At which strain along [0001] under uniaxial stress does the maximum zone-centre phonon frequency without LO shift of Al2InBP4 (P3m1) come to 701 cm⁻¹, within 1 cm⁻¹? We answer this with calculations using r2SCAN in VASP. Calculations were possible only at -0.75, 0, +0.75 and +1.5 %.

Our first run is at 0 %, and it comes out at 695 cm⁻¹. Since the value is too low and one run leaves the direction open, we add a run at −0.75 %, giving 702 cm⁻¹. The result is within the tolerance, so the search is complete after two runs in total.